**AlGa2In3N6 (Cm): reaching a set band gap by adjusting pressure**

My target is a band gap of 0.78 eV for AlGa2In3N6 (Cm), with a tolerance of 0.01 eV. I vary the pressure and calculate each setting with PBE in ABINIT. Runs are possible only at 0, 4, 8 and 12 GPa, so the answer has to come from these settings.

At 0 GPa I get 0.55 eV. First run: extreme setting, value too low. Remaining settings lie on one side. Run at 8 GPa gives 0.74 eV. The result is still short of the target, so I went further, to 12 GPa. The result there is 0.81 eV. Neither 8 GPa nor 12 GPa gives a result within the tolerance, although they are neighbouring settings and the target of 0.78 eV lies between their results. The nearest I can get is 12 GPa, with 0.81 eV. By a straight line between the two results, the target would be reached at about 10.3 GPa.